Screening crystals of two elements by mean nearest-neighbour distance

This entry searches 10 crystals of two elements for one with a mean nearest-neighbour distance of 2.7325 Å, allowing 0.0300 Å. I calculate candidates in turn with r2SCAN, using the unnamed code. The mean atomic mass of each candidate is already known and is listed below.

```
candidate           mean atomic mass (u)
CuRu3 (P4/mmm)                     91.69
LiPt8 (I4/mmm)                    174.18
VC (rock salt)                     31.48
MgCl2 (rutile)                     31.74
Ta3Si (P4_2/n)                    142.73
NdS (rock salt)                    88.15
Ta5W (Cmmm)                       181.43
CuBr (zinc blende)                 71.72
Si3N4 (P31c)                       20.04
V3Ge (Pm-3n)                       56.36
```

The choice is guided by earlier results for crystals of two elements. In these, crystals with a higher mean atomic mass mostly also have a larger mean nearest-neighbour distance.

1. Ta3Si is calculated first and gives 2.5753 Å.
2. The value falls short, so I move to LiPt8, where the mean atomic mass is higher (174.18 u). It gives 2.6992 Å.
3. The result is below the target. I turn to a crystal with a higher mean atomic mass, Ta5W (181.43 u), which gives 2.8109 Å.

Summary after three runs: the search found no crystal. With 2.7325 Å as the target, the search rule and the results in hand place the wanted mean atomic mass between 174.18 u and 181.43 u, and no remaining candidate has a value there. The closest result was 2.6992 Å, for LiPt8.